The task: among 14 crystals of space group C2/m that contain oxygen, find one whose band gap is 3.0 eV, within 0.1 eV. We run r2SCAN in VASP for one crystal at a time. The table below lists the formation energy for every candidate, taken from earlier calculations.

```
candidate   formation energy (eV/atom)
Mg4NiO5                          -2.68
YGa3Cu4O8                        -1.72
Zn2Si2GeO8                       -2.23
NaBiO3                           -1.27
LaYO3                            -3.79
W2S3O3                           -1.20
Cs2AgAuO2                        -0.91
HfMoN2O2                         -1.82
Sc2Sn2O7                         -2.63
ZrHf2TiO8                        -3.71
Hf3WO8                           -3.29
Pb2TeO5                          -1.18
LiCu7O4                          -0.69
LaAlAg2O4                        -2.12
```

To choose, we use what earlier results show for crystals of space group C2/m that contain oxygen. Those with a higher formation energy mostly have a smaller band gap.

First candidate: Pb2TeO5. Its band gap is 2.0 eV. That is too low. So next we pick a crystal with a lower formation energy: LaAlAg2O4, at -2.12 eV/atom. It gives 1.8 eV. LaAlAg2O4 moved us away from the target. The formation energy alone does not decide the result. The search continues. We are below the target. So we look for a lower formation energy. Hf3WO8, at -3.29 eV/atom, gives 0.0 eV. The rule of thumb fails for Hf3WO8. Its result is further from the target. Other things matter besides the formation energy. We go on. We are below the target. So we look for a lower formation energy. LaYO3, at -3.79 eV/atom, gives 4.4 eV. A linear estimate through the last two points gives a formation energy of about -3.63 eV/atom. Among the remaining crystals, ZrHf2TiO8 is nearest (-3.71 eV/atom). We get 2.9 eV. That is close enough to 3.0 eV. This crystal is the one we wanted.